The question is which of 9 crystals of space group R32 has a formation energy of −2.673 eV/atom within 0.100 eV/atom. To answer it, we calculate the formation energy with PBE in SIESTA, taking the candidates one by one. The table below lists the mean atomic mass of every candidate, which is known in advance.

```
candidate	mean atomic mass (u)
Ta3Nb3Ge2	121
LaGa2BO6	39
SrHfAl2O6	42
TaInO3	69
Ta3Nb3Si2	110
HfCdO3	68
ScAlO3	24
Li5As	18
Ba2Au3Bi3O8	101
```

Our choice is guided by earlier results for crystals of space group R32, in which a higher mean atomic mass mostly went along with a higher formation energy. Beginning with Ta3Nb3Ge2, we find a formation energy of −0.204 eV/atom. As the last result is too high, we pick SrHfAl2O6, whose mean atomic mass of 42 u is lower, and find −3.144 eV/atom. As the last result is too low, we pick HfCdO3, whose mean atomic mass of 68 u is higher, and find −2.528 eV/atom. So the search comes to an end without finding the crystal. If the guiding rule holds, its mean atomic mass ought to lie between 42 u and 68 u, and the results gathered so far agree with that, but no candidate we have not yet tried has a mean atomic mass in this range. The closest value we obtained was −2.528 eV/atom, for HfCdO3.